**Which of the crystals that contain aluminium reaches a target minimum direct gap**

To identify which of 10 crystals that contain aluminium has a minimum direct gap of 2.836 eV within 0.100 eV, we calculate the candidates one at a time with PBE in CP2K 2026.2. Before these calculations, the crystal structures are relaxed with PBEsol.

For every candidate, the mean atomic mass is already known and appears in the following table.

| candidate | structure | mean atomic mass (u) |
|---|---|---|
| AlIn4BN6 | P3m1 | 48.4 |
| LaMgAlO4 | I4mm | 36.3 |
| AlGaInAs3 | Cm | 72.7 |
| Al5Ga2InSb2As6 | Pm | 67.6 |
| TaAlO4 | P2/c | 45.3 |
| Al3Ga3In2N8 | Pm | 39.5 |
| LaLuAl2O6 | I-42m | 46.4 |
| AlGa2AsP2 | Imm2 | 50.5 |
| Al2GaInP4 | R3m | 45.3 |
| ScAlO3 | C2/m | 24.0 |

We rely on earlier results for crystals that contain aluminium, in which a higher mean atomic mass mostly accompanies a smaller minimum direct gap, to select among the candidates.

A first calculation for AlIn4BN6 gives 0.174 eV. The value falls short of the target, and we choose ScAlO3, whose mean atomic mass is lower at 24.0 u. It gives 4.397 eV. The straight line through the last two results meets the target at a mean atomic mass of about 33.0 u, so LaMgAlO4, with 36.3 u, comes next. It gives 2.632 eV. Search terminated without result. From the results so far and the search rule, the sought crystal should have a mean atomic mass between 24.0 u and 36.3 u. None of the untried candidates falls in this interval. Closest value obtained: 2.632 eV, for LaMgAlO4.